**Setting the biaxial strain in the (100) plane to reach a chosen mean nearest-neighbour distance in Hf4CN2 (I-4m2)**

We want to find the biaxial strain in the (100) plane at which the mean nearest-neighbour distance of Hf4CN2 (I-4m2) reaches 2.240 Å, within 0.003 Å. We answer this with calculations using PET-MAD-S 1.6 in UPET 0.3.1. The runs are limited to -2.4, -1.6, -0.8 and 0 %.

At 0 %, the first run gives 2.247 Å.

The result was too high, so the setting had to change. From physics, stretching a crystal usually moves its atoms apart. This points to −0.8 %, which gave 2.232 Å.

−0.8 % and 0 % are neighbouring settings. Their results enclose the target of 2.240 Å. Still, both miss the tolerance. The nearer result is for 0 %, at 2.247 Å. A straight line between them meets the target at about −0.37 %.